The band gap of Hf3TeSe5 (single layer) depends on the strain along a shortest lattice vector under uniaxial stress. The setting at which it reaches 0.360 eV, within 0.003 eV, is located here by calculations with LDA in GPAW. Structural relaxation preceded these calculations and was carried out with PBE. Only the settings -1.6, -0.8, 0, +0.8 and +1.6 % are accessible to calculation.

The first run, at 0 %, gives 0.353 eV. As the result is too low and its dependence on the setting is not yet known, a second run is carried out at +1.6 %. The value obtained is 0.368 eV. A linear estimate from the last two results places the target near +0.75 %. The run is therefore made at +0.8 %, the closest setting available, and yields 0.360 eV. The deviation from the target is within the tolerance, and the search ends here.

The following table gives all runs in the order in which they were made.

```
strain (%)  band gap (eV)
0                   0.353
1.6                 0.368
0.8                 0.360
```